The target is a volume per atom of 23.019 Å³ for Si (diamond), with a tolerance of 0.100 Å³. The share of Si replaced by Ge is varied, and each setting is calculated with PET-MAD-S 1.6 in UPET. Only the values 0, 25, 50, 75 and 100 % can be sampled in the calculations.

A first run at 25 % yields 20.763 Å³. The result is below the target. A single run cannot show the direction, so the next run is at 0 %. It gives 20.178 Å³. The value moved away from the target. The next run goes the other way, to 50 %. It gives 21.412 Å³. The last change helped but fell short. At 100 %, further along, the result is 23.006 Å³. This result lies close enough to the target of 23.019 Å³. The search stops after four runs.